Suppose we need a crystal with a density of 6.205 g/cm³, within 0.300 g/cm³, from a set of 14 crystals that contain copper. Calculations with HSE06 in the unnamed plane-wave code are done for one candidate after another.

For each candidate, the mean atomic mass is known in advance, as listed here.

```
candidate,structure,mean atomic mass (u)
CuO,P4_2/mmc,39.77
LaCuO2,R-3m,58.61
Cu3N,ReO3 type,51.16
Cu3Ag,I4/mmm,74.63
Cu2Pd,I4/mmm,77.84
Zn2GaCuTe4,I-42m,96.80
Mg2InCuS4,I-42m,44.40
InCu6Sn,P-6m2,76.85
Cd8Cu3Pt,Pm-3m,107.08
TaCu2,Immm,102.68
Cu3Ge,P6_3/mmc,65.82
CuAg2,I4/mmm,93.10
InCuAu2,I4/mmm,143.08
HfCu2Se3,C2/m,90.42
```

In earlier results for crystals that contain copper, the mean atomic mass and the density mostly rise together, those with a higher mean atomic mass having a higher density. We follow this trend in choosing. We begin with HfCu2Se3, which gives 7.060 g/cm³. This is too high, so we turn to a crystal with a lower mean atomic mass: Cu2Pd, with 77.84 u. It gives 9.935 g/cm³. The result for Cu2Pd moved away from the target, against the rule of thumb, so the mean atomic mass is evidently not all that matters. Being above the target, this points to a lower mean atomic mass, so we try CuO at 39.77 u. It yields 6.071 g/cm³. The result agrees with 6.205 g/cm³ within the tolerance, so this is the crystal that was sought.